Goal: find among 8 crystals of three elements a crystal whose elastic constant C33 is 177.2 GPa, within 8.0 GPa. Each candidate was calculated separately with PBEsol in VASP.

Each candidate's volume per atom had been calculated earlier. These values are given below.

```
candidate  structure  volume per atom (Å³)
BaTeS2       P-42_1m                 25.50
CoAuSn4       P4/mmm                 21.81
ZnSnO3           R-3                 11.45
HfSiS         P4/nmm                 16.16
HfTi2C3       I4/mmm                 10.76
Mg2TeSe          R3m                 29.60
Al3BAs4          R3m                 20.64
MgZn2S3        P-3m1                 16.35
```

We used a trend from earlier results for crystals of three elements: those with a larger volume per atom mostly have a lower elastic constant C33.

The first candidate was BaTeS2, and its elastic constant C33 came out as 69.9 GPa.

Since the result was too low, we chose Al3BAs4, with a smaller volume per atom (20.64 Å³). Its result was 177.4 GPa.

That matched the target of 177.2 GPa, and no further crystals were checked.